For BN (P6_3/mmc), we look for the shear strain between [1-100] and [0001] giving a minimum direct gap of 3.970 eV, accepting results within 0.005 eV. The calculations use GFN1-xTB in tblite. The workflow supports runs at the following settings only: 0, +1.5, +3 and +4.5 %.

At 0 %, the initial run yields 4.030 eV.
The first run used a setting at the end of the available range, and its result was too high. Only settings on one side therefore remain, and the next to try is +3 %, which gives 3.969 eV.
With this value inside the tolerance, the workflow finishes.